At which biaxial strain in the (001) plane does the volume per atom of ZrRu (CsCl type) reach 17.06 Å³, within 0.08 Å³? Calculations with PET-MAD-S 1.6 in UPET 0.3.1 are used to find out. For this, the options are -3, -1.5, 0, +1.5 and +3 %, with nothing outside that list.

The search opens with a run at 0 %. The result is 17.49 Å³. -3 % comes next, because the value is too high and stretching a crystal usually gives it more volume. This run gives 16.71 Å³.

By a linear estimate from the last two points, the target sits at about -1.7 %. The run at -1.5 %, the closest available, gives 17.10 Å³. This is close enough to 17.06 Å³, and the search ends.

The table that follows gathers the runs described above, listed in the order they were made.

| strain (%) | volume per atom (Å³) |
|---|---|
| 0 | 17.49 |
| -3 | 16.71 |
| -1.5 | 17.10 |